For Ag3Sn (Pmmn), we look for the biaxial strain in the (001) plane at which the density comes to 9.25 g/cm³, allowing 0.02 g/cm³ either way. We use MACE-MPA-0 in MACE 0.3.16 for each calculation. We can only run the calculations at the following settings: -2, -1, 0, +1 and +2 %. Values in between are not available.

For a start, we try 0 %, which gives 9.43 g/cm³. Our result is too high, so we need to move the setting. We know that stretching a crystal usually lowers its density. That points us to +1 %, which gives 9.35 g/cm³. If we draw a straight line through the last two results, it hits the target at about +2.2 %. We run the nearest available setting, +2 %, and get 9.26 g/cm³. We have hit the target of 9.25 g/cm³ closely enough, so no more runs are needed. In total the search took three runs.

Here are all the runs from this walkthrough, shown in the order we ran them.

| strain (%) | density (g/cm³) |
|---|---|
| 0 | 9.43 |
| 1 | 9.35 |
| 2 | 9.26 |